# Screening crystals that contain germanium by volume per atom

Among 9 crystals that contain germanium, you look for a volume per atom of 17.1 Å³, with a tolerance of 0.6 Å³. The calculations run one by one in the unnamed code with r2SCAN+rVV10. For each candidate you already know the mean atomic mass, as listed here.

| candidate | mean atomic mass (u) |
|---|---|
| Si3Ge2Sn3C4 (P3m1) | 52.8 |
| CoGe2 (fluorite) | 68.1 |
| GeSe (Pnma) | 75.8 |
| SiGe2Pb3 (P3m1) | 132.5 |
| ZnGe4PbN2 (P-6m2) | 73.9 |
| Si7Ge2C5 (R3m) | 28.7 |
| SiGe2Sn3 (P3m1) | 88.2 |
| SiGe2C3 (P3m1) | 34.9 |
| GeSnS3 (P2_1/c) | 57.5 |

Earlier results for crystals that contain germanium show that a higher mean atomic mass mostly goes with a larger volume per atom. We use this to choose the next candidate. For GeSnS3, the first candidate, you obtain 24.4 Å³. The result lies above the target. You move to a lower mean atomic mass and pick Si7Ge2C5 (28.7 u), which yields 13.2 Å³. A linear estimate from the last two results points to a mean atomic mass near 38.7 u. The closest remaining candidate is SiGe2C3 (34.9 u), which yields 11.3 Å³. The result for SiGe2C3 moves away from the target, against the rule of thumb, so the mean atomic mass is not all that counts. The search continues. Since the value falls short of the target, Si3Ge2Sn3C4 comes next, with a higher mean atomic mass of 52.8 u. It gives 16.7 Å³. Si3Ge2Sn3C4 meets the target with 16.7 Å³, after four runs.